The question addressed here is which of 10 crystals that contain niobium has a mean nearest-neighbour distance of 2.42 Å, within 0.02 Å. The mean nearest-neighbour distance is calculated with PBE in GPAW 26.7.0, one candidate at a time.

For all candidates, the mean atomic mass is available beforehand. The values are as follows.

```
candidate,mean atomic mass (u)
Hf7Nb2 (P-6m2),159.47
Ta3NbSi4 (Pmmm),93.51
TaNb2P3 (P-3m1),76.61
NbFeSb (half-Heusler),90.17
TiNb3Ru4 (Cmmm),91.36
K2NbBiO6 (Fm-3m),47.61
TaNbAl6 (C2/m),54.47
TiTaNbN3 (P-6m2),60.62
Ta3NbC4 (Pm-3m),85.47
NaLiNb2O6 (R3),31.17
```

Among crystals that contain niobium, a higher mean atomic mass has mostly gone with a larger mean nearest-neighbour distance in earlier results, and the search makes use of this.

The first candidate is NbFeSb, whose mean nearest-neighbour distance comes out as 2.58 Å.

With the value too high, TiTaNbN3 is chosen next for its lower mean atomic mass of 60.62 u. Its result is 2.18 Å.

A straight line through the last two results puts the target at a mean atomic mass of about 78.35 u. TaNb2P3 comes nearest among those left, at 76.61 u. It gives 2.53 Å.

The search ends here without a match. Taken together with the guiding rule, the results so far place the mean atomic mass of the wanted crystal between 60.62 u and 76.61 u, yet none of the untried candidates falls in this interval. The closest result, obtained after three runs, was that of TaNb2P3, at 2.53 Å.